# On the biaxial strain in the (001) plane required for a given density of SrY2CoO5 (Immm)

For SrY2CoO5 (Immm), the biaxial strain in the (001) plane is sought at which the density equals 5.489 g/cm³ within a tolerance of 0.020 g/cm³. The calculations are done with PET-OMat-S in UPET. Only the settings -2.4, -1.2, 0, +1.2 and +2.4 % are available for the runs.

The search begins at -2.4 %, where the result is 5.686 g/cm³. The current value is too high. It is known that stretching a crystal usually lowers its density, so the search continues with 0 %, which yields 5.488 g/cm³. The target is thus met within the tolerance, and the search concludes after two runs. If interpolated between the runs, the setting for exactly 5.489 g/cm³ is about -0.01 %.